At which biaxial strain in the (0001) plane does the minimum direct gap of TiSnPb2O6 (R3m) come to 3.98 eV, within 0.02 eV? Calculations with HSE06 in VASP are used to answer this. The crystal structures had been relaxed beforehand with PBE. Calculations are available only at the following settings: -2, -1, 0, +1 and +2 %.

A first calculation at 0 % gives 4.09 eV. Too high so far. The direction cannot be inferred from a single run, so the next run is at +1 %, with a result of 3.98 eV. This meets the target: at +1 %, the value is 3.98 eV, found after two runs.